**Crystals that contain gallium: screening by minimum direct gap**

The aim is to identify, among 9 crystals that contain gallium, a crystal with a minimum direct gap within 0.060 eV of 1.386 eV. The minimum direct gap is obtained with RPBE in PySCF for a single candidate at a time. Structural relaxation preceded these calculations and was carried out with PBE. The mean atomic mass is already known for each candidate and is listed below:

```
candidate   structure  mean atomic mass (u)
GaN         rock salt                  41.9
YScGaN3          P3m1                  40.9
Al2GaN3        Cmc2_1                  27.6
YAl3Ga2N6        P3m1                  32.8
Al4GaInSb6       P3m1                  85.3
GaP          wurtzite                  50.3
ScAl3Ga2N6       P3m1                  29.1
Sc2GaN3         P-3m1                  33.6
Al3Ga2InN6       P3m1                  34.9
```

Among crystals that contain gallium, a higher mean atomic mass has generally gone together with a smaller minimum direct gap in earlier results, and the search makes use of this.

The search begins with Al2GaN3. Its minimum direct gap is calculated to be 3.327 eV. The value lies above the target. The search therefore turns to GaP, whose mean atomic mass of 50.3 u is higher, and obtains 1.366 eV. The search thus ends with this crystal, whose value matches the target of 1.386 eV within the tolerance.